Searching over the strain along [100] under uniaxial stress to reach a target density for Mn2PdPt (Pmmm)

The task was to find the strain along [100] under uniaxial stress that brought the density of Mn2PdPt (Pmmm) to 12.071 g/cm³, within 0.010 g/cm³. Each run was a PBEsol calculation done in VASP. We restricted ourselves to 0, +1.2, +2.4 and +3.6 %, because no calculations could be carried out at any other setting.

We began with a run at +1.2 %, which gave 12.203 g/cm³. We were too high at this stage. Since stretching a crystal usually lowers its density, we moved to +2.4 %, on the side that should correct this. That run gave 12.137 g/cm³. We drew a straight line through the last two results. It crossed the target at about +3.6 %, so we ran the nearest available setting, +3.6 %, and got 12.075 g/cm³. That result fell within the tolerance of the target, and we ended the search after three runs.